Choice of strain along [1-100] under uniaxial stress for a target volume per atom in B2PN (P3m1)

For B2PN (P3m1), the volume per atom is to be brought to 9.141 Å³, within 0.006 Å³, by choice of strain along [1-100] under uniaxial stress. Each run is a calculation with BLYP in VASP. The set of settings for which results can be obtained is limited to -1, -0.5, 0, +0.5 and +1 %.

At 0 %, the first run yields 9.111 Å³. With the value too low, the next setting is chosen on the side indicated by physics: stretching a crystal usually gives it more volume. This gives +1 %, with the result 9.168 Å³. From the last two runs, a straight line puts the target near +0.53 %. Taking the closest setting, +0.5 %, gives 9.140 Å³. The deviation from the target 9.141 Å³ is within the tolerance. The search ends here.